At what strain along [100] under uniaxial stress does the minimum direct gap of B3AsN2 (I-4m2) come to 3.26 eV, within 0.02 eV? This is answered by calculations with GFN1-xTB, carried out in tblite 0.8.0. Calculations exist at -3, -2, -1 and 0 %. Settings in between were not run.

The first setting tried is 0 %, and the result is 3.42 eV.

The first run used a setting at one end of the available range, and its value came out too high. Only settings on one side of it remain, so the next run uses −2 %. It gives 3.25 eV.

That lies close enough to the target of 3.26 eV, so no further runs are needed.